This problem asks for the share of Cd replaced by Mg that brings the lattice parameter c of ZnCdO2 (P-4m2) to 4.842 Å, within 0.040 Å. Each run is a PBE calculation in the unnamed plane-wave code. The settings for which runs can be made are limited to 0, 33.3, 66.7 and 100 %. Values between or beyond these cannot be calculated.

Starting at 100 %, the calculation gives 4.548 Å. The first run, at the extreme setting, gave a value that was too low, which leaves only one direction open. The run at 66.7 % comes next and yields 4.645 Å.

The direction was correct but the step was insufficient. At 33.3 %, further along, the result is 4.769 Å. A linear estimate from the last two results places the target at about 14 %. The closest setting available, 0 %, gives 4.954 Å. Since 0 % and 33.3 % are adjacent settings whose results enclose the target of 4.842 Å, and neither lies within the tolerance, no suitable setting exists. The best available is 33.3 %, giving 4.769 Å. A linear estimate between the two results puts the target at about 20 %.